Picking one of the crystals that contain gallium by its volume per atom

Which of 9 crystals that contain gallium has a volume per atom of 20.710 Å³, within 0.600 Å³? The volume per atom is calculated with optB88-vdW in CP2K 2026.2, one candidate at a time.

Below, the candidates are listed with their known mean atomic masses.

```
candidate	mean atomic mass (u)
GaInN2 (P3m1)	53.1
GaInTeS (Fmmm)	86.1
GaBPN (P-6m2)	31.4
GaIn2Sb2As (P3m1)	103.0
LaGa2 (Imma)	92.8
GaTe (rock salt)	98.7
GaN (rock salt)	41.9
Ga2AsN (Pmn2_1)	57.1
K2GaInS4 (I-4)	48.9
```

Among crystals that contain gallium, a higher mean atomic mass has mostly gone with a larger volume per atom in earlier results. The search uses this to pick candidates.

First calculated: GaInN2, giving 14.067 Å³. Since the value lies below the target, we take GaInTeS, whose mean atomic mass is higher at 86.1 u. Its result is 28.290 Å³. Above the target. Next is Ga2AsN, with a mean atomic mass of 57.1 u, which is lower. The calculation gives 17.242 Å³. The runs are finished, with no crystal reaching the target. The search rule and the results collected so far suggest a mean atomic mass between 57.1 u and 86.1 u. Among the candidates not yet tried, none falls between these two values. The best result came from Ga2AsN, at 17.242 Å³.